# Finding the share of P replaced by Si at which TaNbP2 (Pc) reaches a target lattice parameter a

For TaNbP2 (Pc), the share of P replaced by Si is varied until the lattice parameter a comes to 4.7297 Å, within 0.0020 Å. The calculations use PET-MAD-S 1.6 in UPET. Runs are possible at 0, 6.25, 12.5 and 25 % only.

At 12.5 %, the result is 4.7397 Å. Too high. To find the direction, a second run follows at 25 %, giving 4.7603 Å. From the last two runs, a linear estimate gives roughly 6.4 %. The closest setting that can be used is 6.25 %. It yields 4.7290 Å. That meets the target of 4.7297 Å. Search complete.